Using the unnamed code with LDA, a series of runs for Si3Sn (P-4m2) was made to locate the share of Sn replaced by C that gives a lattice parameter c of 5.511 Å to within 0.040 Å. At 0, 25, 50, 75 and 100 %, and at no other setting, runs could be performed.

At 75 %, the initial value is 4.993 Å. To see which way to move from a value that is too low, the setting is changed to 100 %, where the result is 4.985 Å. That step led away from the target. On the other side, at 25 %, the value is 5.493 Å. That is close enough to 5.511 Å, and the search concludes after three runs.